**Finding a crystal with a given formation energy among crystals that contain titanium**

The search covers 12 crystals that contain titanium, with the goal of a formation energy of -0.59 eV/atom within 0.10 eV/atom. One candidate at a time is calculated with MACE-MPA-0, run in MACE.

The table below gives the volume per atom of each candidate, taken from earlier calculations.

| candidate | volume per atom (Å³) |
|---|---|
| Ca2TiRuO6 (I4/m) | 11.7 |
| TiPd (CsCl type) | 16.2 |
| Ba3Ti2SnO9 (Pmm2) | 13.8 |
| Hf4TiO10 (C2/m) | 10.6 |
| TiGa3O6 (R3) | 10.3 |
| Ti2TaNbO8 (Immm) | 11.5 |
| TiTa (R-3m) | 17.8 |
| CaTiN2 (I-42d) | 14.8 |
| Ti2Nb (Cmcm) | 17.5 |
| Ti4Ni3IrSi4 (Pm) | 13.6 |
| Ti3Ru2 (I4/mmm) | 14.9 |
| Ti2AuPd (Pmm2) | 16.3 |

Among crystals that contain titanium, a larger volume per atom has mostly gone together with a higher formation energy in earlier results, and the search uses this as a guide. The first calculation, for TiTa, yields a formation energy of 0.14 eV/atom. The value is above the target. The next candidate therefore has a smaller volume per atom: Ti2AuPd, at 16.3 Å³, gives -0.45 eV/atom. Joining the last two results with a straight line points to a volume per atom of about 15.9 Å³. Among those still untried, TiPd (16.2 Å³) is nearest, and its result is -0.46 eV/atom. To bring the value down toward the target, we move to a smaller volume per atom with Ti3Ru2, whose volume per atom is 14.9 Å³. Its result is -0.63 eV/atom. Its result matches the target of -0.59 eV/atom within the tolerance, so the search stops after four runs with this crystal.